Calculations with PBEsol, performed in VASP, are used to locate the pressure at which Hf2TaGeO8 (Pmm2) has a density of 9.883 g/cm³, within 0.020 g/cm³. Within this study, a crystal can be computed at 0, 1.5, 3 and 6 GPa only.

The search begins at 3 GPa, where the result is 9.739 g/cm³. It is well established that pressure raises the density. As the current result was too low, the setting 6 GPa was the sensible next choice, and it returned 9.887 g/cm³. With this result inside the tolerance, the search is complete after two runs.